## Screening of crystals that contain cadmium for a given minimum optical phonon frequency

The goal is a crystal with a minimum optical phonon frequency of 19.0 cm⁻¹, within 2.0 cm⁻¹. The candidates are 12 crystals that contain cadmium. We compute them one after another with PET-OMat-S+D3(BJ) in UPET 0.3.1.

Known values of the volume per atom, from earlier calculations, are listed for each candidate in the table.

```
candidate          volume per atom (Å³)
Mn2Cd4Te3Se3 (Pm)                30.097
Cd6Te5Se (P31m)                  33.640
Cd2Sb2Te5 (P-3m1)                29.486
CdSe (wurtzite)                  28.728
CdPbTeSe (Pmm2)                  37.199
MgCdI4 (C2/m)                    34.703
MgCdSn2P4 (I-4)                  24.884
CdSnS2 (R3m)                     27.366
Cd4PTe2Br (Pmm2)                 32.214
CdCl2 (R-3m)                     25.208
MgZn2Cd2Te5 (R3m)                31.714
ZnCdTe2 (P3m1)                   31.387
```

In earlier results for crystals that contain cadmium, a larger volume per atom usually accompanies a lower minimum optical phonon frequency. Candidates are chosen with this in mind.

We start with Mn2Cd4Te3Se3, which gives 22.5 cm⁻¹.

This exceeds the target. The next candidate has a larger volume per atom. We choose ZnCdTe2, with 31.387 Å³, which yields 28.7 cm⁻¹.

ZnCdTe2 departs from the expected trend. Its result lies further from the target. Other factors besides the volume per atom must matter. Since the value is above the target, we try Cd4PTe2Br, with a larger volume per atom of 32.214 Å³. This gives 25.3 cm⁻¹.

A linear estimate from the last two results suggests a volume per atom near 33.746 Å³. The closest remaining candidate is Cd6Te5Se, with 33.640 Å³. Its result is 24.3 cm⁻¹.

Since the value is above the target, we try MgCdI4, with a larger volume per atom of 34.703 Å³. This gives 45.4 cm⁻¹.

MgCdI4 does not follow the trend. Its result moves away from the target, so the volume per atom is not the sole guide. The search goes on. Since the value is above the target, we try CdPbTeSe, with a larger volume per atom of 37.199 Å³. This gives 18.2 cm⁻¹.

This lies within the tolerance, so this crystal is the one looked for.